We search 10 films that contain sodium for one whose electron affinity equals 2.3 eV within 0.1 eV. Each candidate in turn gets a calculation with PBE in Quantum ESPRESSO 7.5.

The following table collects the band gap of the candidates, as earlier calculations give it.

```
candidate	crystal structure	film	band gap (eV)
NaBiSeS(100)	Pmn2_1	4.2 Å	1.372
NaBiTe2(11-20)	R-3m	6.8 Å	0.425
NaBiO2(001)	C2/c	9.6 Å	1.934
Na2LiF3(10-10)	P-3m1	11.0 Å	5.079
NaLuO2(001)	I4_1/amd	10.1 Å	2.897
Na3Li3Bi2(11-20)	P-6m2	13.0 Å	0.190
NaBr(001)	rock salt	9.1 Å	4.189
NaNbO3(10-11)	–	9 Å, O at the surface	3.821
Na3Ag2Cl5(11-20)	R-3m	4.0 Å	3.042
Na2Nb2SeO5(10-11)	–	9 Å, Se at the surface	2.464
```

Earlier results for films that contain sodium show that those with a larger band gap mostly have a smaller electron affinity, and this guides the choice of the next candidate.

The first candidate, Na3Ag2Cl5(11-20), gives 3.2 eV. A larger band gap should bring the value down, so we try Na2LiF3(10-10) (5.079 eV) and find 1.6 eV. The last two points, on a straight line, place the target near a band gap of 4.188 eV. We choose NaBr(001), whose band gap of 4.189 eV comes closest, and obtain 2.2 eV. This value meets the target of 2.3 eV, so the search has found its crystal.